### Screening of films with (100) faces with respect to ionisation energy

A crystal with an ionisation energy of 5.4 eV, within 0.1 eV, was searched for among 12 films with (100) faces. To this end, the ionisation energy was computed with GPAW 26.7.0, using PBE, for one candidate at a time.

For each candidate, the band gap obtained in earlier calculations is summarized in the table below.

<table>
<tr><th>candidate</th><th>crystal structure</th><th>film</th><th>band gap (eV)</th></tr>
<tr><td>TiSiO4(100)</td><td>Pmn2_1</td><td>4.2 Å</td><td>0.55</td></tr>
<tr><td>K2S3(100)</td><td>Cmc2_1</td><td>7.3 Å</td><td>1.62</td></tr>
<tr><td>Si4GeSn(100)</td><td>Imm2</td><td>8.1 Å, H-capped</td><td>0.93</td></tr>
<tr><td>ZrGeO4(100)</td><td>Cmmm</td><td>6.6 Å</td><td>1.64</td></tr>
<tr><td>TiBrCl(100)</td><td>P4/nmm</td><td>11.5 Å</td><td>0.55</td></tr>
<tr><td>CdPb2As2(100)</td><td>Cmc2_1</td><td>6.7 Å</td><td>0.20</td></tr>
<tr><td>K5Br2Cl3(100)</td><td>C2/m</td><td>6.6 Å</td><td>3.24</td></tr>
<tr><td>CsCSN(100)</td><td>–</td><td>8 Å, S at the surface</td><td>4.01</td></tr>
<tr><td>Zr3Sn2O10(100)</td><td>–</td><td>9 Å, Sn at the surface</td><td>0.64</td></tr>
<tr><td>Mg3Br4F2(100)</td><td>I4/mmm</td><td>11.8 Å</td><td>3.43</td></tr>
<tr><td>Si3GeC2(100)</td><td>C2</td><td>10.2 Å</td><td>0.21</td></tr>
<tr><td>Hf2SO3(100)</td><td>–</td><td>10 Å, S at the surface</td><td>1.52</td></tr>
</table>

For films with (100) faces, earlier results indicate that the ionisation energy is mostly higher when the band gap is larger. This relation was applied in selecting the candidates.

The first candidate was K2S3(100), for which an ionisation energy of 4.6 eV was obtained. A crystal with a larger band gap was required, since the result was too low. For K5Br2Cl3(100), with 3.24 eV, the calculation yielded 5.3 eV. Agreement within the tolerance was thereby obtained, and the search among the crystals was ended after two runs.